Exercise: find the biaxial strain in the (001) plane for which the strain normal to the plane of V2CoNiSi2 (P-4m2) equals 0.39 % to within 0.09 %. We use PBEsol, as implemented in GPAW. The allowed settings are -1, -0.5, +0.5 and +1 %, and no others.

We begin at +0.5 %. The result is -0.44 %. We have a value that is too low. It is known that a crystal that is stretched in a plane usually gets thinner across it. That points the search toward -1 %. With -1 % we obtain 0.92 %. From the last two points, a straight line predicts the target at roughly -0.42 %. We choose -0.5 %, which is closest. The result is 0.45 %. The tolerance is met. The search took three runs.

Here are all the runs in a single table. The rows follow the sequence of the work.

| strain (%) | normal strain (%) |
|---|---|
| 0.5 | -0.44 |
| -1 | 0.92 |
| -0.5 | 0.45 |